Using the unnamed code at the PBEsol level, we search for the pressure that brings the volume per atom of TaC (P3m1) to 13.713 Å³ within 0.020 Å³. Runs are available at 0, 2, 4, 6 and 8 GPa and at no intermediate values.

A first calculation at 2 GPa returns 13.609 Å³. At this stage the result is too low. It is known that pressure lowers the volume per atom. The search therefore moves to 0 GPa, which yields 13.724 Å³. Since this matches the target of 13.713 Å³ within the tolerance, no further runs are needed. The interpolated setting for exactly 13.713 Å³ is about 0.19 GPa.